At which share of F replaced by Cl does the band gap of BiF3 (ReO3 type) come to 2.481 eV, within 0.100 eV? I tried to answer this with HSE06@PBE calculations in GPAW 26.7.0. The geometries were relaxed beforehand, using r2SCAN. Only the following settings could be computed: 0, 33.3, 66.7, 83.3 and 100 %.

I began with 100 %, which gives 1.700 eV.

Because I had started at an extreme setting and fallen short, there was only one direction left to go. I moved to 83.3 % and obtained 1.924 eV.

Drawing a straight line through the last two results, I expect the target near 42 %. I ran the closest available setting, 33.3 %, and got 2.441 eV.

That is close enough to the target of 2.481 eV, so the search ends after three runs.